In this section, 9 crystals of space group P4mm were searched for one with a mean nearest-neighbour distance of 2.664 Å to within 0.009 Å. The runs were made one after another with PBEsol in SIESTA 5.4.2.

The table below lists the mean atomic mass of the candidates, which was known before the search began.

```
candidate      mean atomic mass (u)
ScZrCu2Si4                     47.0
YB5C                           22.1
Cu2Ag2TeSe                     91.6
MnFeNiPt                       91.1
BaPd2SbP                      100.6
Fe2Co3Ni3                      58.1
Ca2Li2SbAs                     48.5
Mn2AlInCd2Cu2                  75.4
SrCaMn2Bi4                    134.2
```

Earlier results for crystals of space group P4mm had shown that those with a higher mean atomic mass mostly had a larger mean nearest-neighbour distance, and this guided the choice.

A first calculation, for Mn2AlInCd2Cu2, gave a mean nearest-neighbour distance of 2.685 Å. Too high a value led to Ca2Li2SbAs, whose mean atomic mass of 48.5 u was lower. The calculation gave 2.666 Å. The crystal examined last was accordingly the one being looked for.